### Which biaxial strain in the (10-10) plane gives K3CO3F (R-3c) the wanted volume per atom?

Here I looked for the biaxial strain in the (10-10) plane that gives K3CO3F (R-3c) a volume per atom of 16.645 Å³, allowing a deviation of 0.040 Å³. All runs used PBE in Quantum ESPRESSO. Keep in mind that we can only run the calculations at -2, -1, 0, +1 and +2 %, so the answer has to be one of those settings.

I started at 0 %, which gives 16.969 Å³. The current result is too high, and stretching a crystal usually gives it more volume. Putting those two together, the next setting to try was −2 %. It gave 16.618 Å³. Since this is within the tolerance, the search is finished, with two runs in total.